The objective is to find, among 13 crystals that contain tin, a crystal whose minimum direct gap is 2.0 eV within 0.1 eV. Each candidate is calculated separately with PBEsol in VASP. The table below lists the mean nearest-neighbour distance of each candidate, as known from earlier calculations.

```json
[
  {"candidate": "K2SnPbO4 (P-6m2)", "mean nearest-neighbour distance (Å)": 2.2103},
  {"candidate": "HfCd4SnO8 (P2/m)", "mean nearest-neighbour distance (Å)": 2.1309},
  {"candidate": "MgZnSn2O4 (Pm)", "mean nearest-neighbour distance (Å)": 2.0602},
  {"candidate": "SnPbTe2 (P4/nmm)", "mean nearest-neighbour distance (Å)": 3.1522},
  {"candidate": "Ge3SnSe8 (P-4)", "mean nearest-neighbour distance (Å)": 2.3888},
  {"candidate": "SiGeSnO6 (P1)", "mean nearest-neighbour distance (Å)": 1.7058},
  {"candidate": "MgHfZnSnO6 (R3)", "mean nearest-neighbour distance (Å)": 2.0141},
  {"candidate": "CdSnO2 (I4mm)", "mean nearest-neighbour distance (Å)": 2.1667},
  {"candidate": "SnBiPS6 (R3)", "mean nearest-neighbour distance (Å)": 2.3469},
  {"candidate": "Si2GeSnO8 (Pm)", "mean nearest-neighbour distance (Å)": 1.8346},
  {"candidate": "PtSn3SeS7 (R3m)", "mean nearest-neighbour distance (Å)": 2.4722},
  {"candidate": "Li2SnTeO6 (R3)", "mean nearest-neighbour distance (Å)": 1.9553},
  {"candidate": "Ag2SiSnCO7 (P2_1/m)", "mean nearest-neighbour distance (Å)": 1.6654}
]
```

Within crystals that contain tin, earlier results show a smaller minimum direct gap for most of those with a larger mean nearest-neighbour distance. This serves as a guide in choosing among the candidates.

For PtSn3SeS7, the first candidate, the calculated minimum direct gap is 0.7 eV.

Since the result falls short of the target, the next candidate should have a smaller mean nearest-neighbour distance. This is Si2GeSnO8 (1.8346 Å), which gives 2.3 eV.

Drawing a straight line through the two most recent results gives a mean nearest-neighbour distance of roughly 1.9541 Å. Among those left, Li2SnTeO6 (1.9553 Å) is nearest and yields 2.1 eV.

The search is therefore complete, with this crystal as the result after three runs.